### Searching crystals of space group Pm for a target band gap

Which of 10 crystals of space group Pm has a band gap of 1.344 eV, within 0.040 eV? We calculated the band gap for one candidate at a time with r2SCAN in the unnamed code. Before the calculations, the structures were relaxed using rVV10.

The mean atomic mass is already known for each candidate:

| candidate | mean atomic mass (u) |
|---|---|
| HgSnTeSe | 131 |
| Ge7SnSe7S | 76 |
| Ge4Sn4TeSe7 | 90 |
| CrMoO6 | 30 |
| HfMo3Te8 | 124 |
| Ge3SnTeSe3 | 88 |
| Mo3SnTe8 | 119 |
| MoTeO6 | 40 |
| TiSnPb2S6 | 77 |
| Ge3SnSe3S | 76 |

Earlier results for crystals of space group Pm suggest that the band gap is mostly smaller where the mean atomic mass is higher, and the search uses this as a guide.

We began with Ge7SnSe7S, which gives 0.924 eV. Too low. A lower mean atomic mass should help, so MoTeO6 (40 u) comes next, giving 0.000 eV. With MoTeO6 the result drifted away from the target, against expectation from the mean atomic mass. So the mean atomic mass is not all that counts, and we went on. Since the value falls short, we chose CrMoO6, with a lower mean atomic mass of 30 u, and obtained 1.361 eV. So this is the one, and the search is complete after three runs.